**Volume per atom of Sr2TaGaO6 (I4/m) as a function of strain along [001] under uniaxial stress**

The aim is to find the strain along [001] under uniaxial stress at which Sr2TaGaO6 (I4/m) has a volume per atom of 12.105 Å³, within 0.006 Å³. The volume per atom is calculated with PBEsol in VASP. The available settings are limited to -3, -2, -1 and 0 %.

The first run, at 0 %, gives 12.218 Å³.
The value so far is too high. Since stretching a crystal usually gives it more volume, the next setting is -1 %, which gives 12.178 Å³.
The last two runs, joined by a straight line, point to about -2.8 %. At -3 %, the nearest available setting, the result is 12.104 Å³.
With this result inside the tolerance, the search is complete after three runs.